### Screening of crystals of space group P-3m1 for isotopically pure lattice thermal conductivity at 300 K

Which of 11 crystals of space group P-3m1 has an isotopically pure lattice thermal conductivity at 300 K of 5.1 W/(m K), within 0.4 W/(m K)? The isotopically pure lattice thermal conductivity at 300 K is calculated for one candidate at a time with PET-OMat-S in UPET.

Each candidate's mean atomic mass, known in advance, is given below.

| candidate | mean atomic mass (u) |
|---|---|
| SrCd2P2 | 75 |
| La2O3 | 65 |
| Mg3P2 | 27 |
| BaZn2P2 | 66 |
| LiIrS2 | 66 |
| MgAl2C2 | 20 |
| SrCd2As2 | 92 |
| BaCaLi2Sb2 | 72 |
| CaCd2P2 | 65 |
| BaCaLi2Bi2 | 102 |
| AlIn2N3 | 50 |

Earlier results for crystals of space group P-3m1 show that those with a higher mean atomic mass mostly have a lower isotopically pure lattice thermal conductivity at 300 K, which guides the choice of candidates. For SrCd2As2, the first candidate, the isotopically pure lattice thermal conductivity at 300 K comes out as 2.1 W/(m K). Since the value is too low, SrCd2P2 follows, with its lower mean atomic mass of 75 u. The result is 3.2 W/(m K). A straight line through the last two results puts the target at a mean atomic mass of about 46 u. Of those left, AlIn2N3 comes nearest (50 u) and gives 4.9 W/(m K). This meets the target of 5.1 W/(m K) within the tolerance, so the crystal is the one looked for.